## Selection of a crystal of prescribed work function from films that contain titanium

For 9 films that contain titanium, the work function is computed candidate by candidate with LDA in Quantum ESPRESSO 7.5 until one reaches 3.891 eV within 0.050 eV.

From earlier calculations, the candidates have the following mean nearest-neighbour distances:

```
candidate       crystal structure                     film  mean nearest-neighbour distance (Å)
Ti2O3(0001)                  R-3c                    6.9 Å                                 1.89
TiTaWMo(010)                 Cmm2                    4.5 Å                                 2.53
TiMoN2(11-20)               P-6m2                    8.6 Å                                 2.03
HfTiN2(010)                  C2/m                    6.1 Å                                 2.04
TiVSi4(010)                  Amm2                    5.1 Å                                 2.44
YTiO3(001)                   Pnma                   10.4 Å                                 2.00
TiB(001)                     Pnma                    6.7 Å                                 1.98
TiWCN(11-20)                 P3m1                    4.3 Å                                 2.01
Ti3Mo2Si5(010)                  –  10 Å, Mo at the surface                                 2.60
```

Candidates are ordered using a trend found earlier for films that contain titanium, in which a larger mean nearest-neighbour distance mostly goes with a larger work function.

Starting with TiMoN2(11-20), the work function is 4.317 eV. Since the result is too high, the next candidate has a smaller mean nearest-neighbour distance. Ti2O3(0001), with 1.89 Å, gives 3.408 eV. A straight line through the last two results places the target at a mean nearest-neighbour distance of about 1.96 Å. The closest remaining candidate is TiB(001) (1.98 Å), which gives 3.894 eV. The crystal therefore matches the target of 3.891 eV within tolerance, after three runs.